**Finding the biaxial strain in the (001) plane that gives Si5GeN8 (Pm) a wanted density**

The task: find the biaxial strain in the (001) plane at which Si5GeN8 (Pm) has a density of 3.76 g/cm³, to within 0.01 g/cm³. Each run is a PET-OMAD-S+D3(BJ) calculation in UPET. Keep in mind that runs can be done at -3, -2, -1 and 0 % and nowhere in between.

A first run at -2 % gives 3.71 g/cm³. So far the result is too low. We know that stretching a crystal usually lowers its density, so we move to -3 % and get 3.76 g/cm³. This meets the target within the tolerance, and the search ends.